At what share of Sn replaced by Ge does the volume per atom of Sn3N4 (P6_3/m) come to 15.096 Å³, to within 0.200 Å³? I looked for it with PBEsol, run in the unnamed plane-wave code. The settings available to me are 0, 33.3, 66.7, 83.3 and 100 %, and nothing in between.

Starting at 0 %, I got 16.577 Å³. My first run sat at the very end of the available settings. Its value came out too high. So the search can only move in one direction. I ran 66.7 % next. The result is 13.737 Å³. From the last two runs, a linear estimate gives about 35 %. The closest available choice is 33.3 %. The result there is 15.161 Å³. This is close enough to 15.096 Å³. The search ends after three runs.